The question for NbC (rock salt) is at which pressure its Fermi velocity reaches 8.757 ×10⁵ m/s, within 0.008 ×10⁵ m/s. We are answering it with r2SCAN calculations in GPAW. The crystal structures were relaxed beforehand with PBEsol. For now, the set of settings we can run is limited to 0, 2.5, 5 and 7.5 GPa.

We started at 5 GPa and got 8.704 ×10⁵ m/s. This falls short of the target, and a single run gives no direction, so we added a run at 7.5 GPa. The result is 8.758 ×10⁵ m/s. This is close enough to the target of 8.757 ×10⁵ m/s, and we stop after two runs. If we interpolate between the runs, a value of exactly 8.757 ×10⁵ m/s corresponds to about 7.45 GPa.